Finding the biaxial strain in the (010) plane that gives AlPO4 (P2_1) a set band gap

Which biaxial strain in the (010) plane gives AlPO4 (P2_1) a band gap of 5.492 eV, within 0.008 eV? Each run is a PBE calculation in Quantum ESPRESSO. Calculations can be done at -3, -1.5, 0, +1.5 and +3 % only.

At 0 % the calculation gives 5.463 eV. Below target. To find the direction, a second run at -1.5 %: 5.496 eV.

Within tolerance at -1.5 % (5.496 eV). Total: two runs. By interpolation, 5.492 eV exactly would fall at about -1.32 %.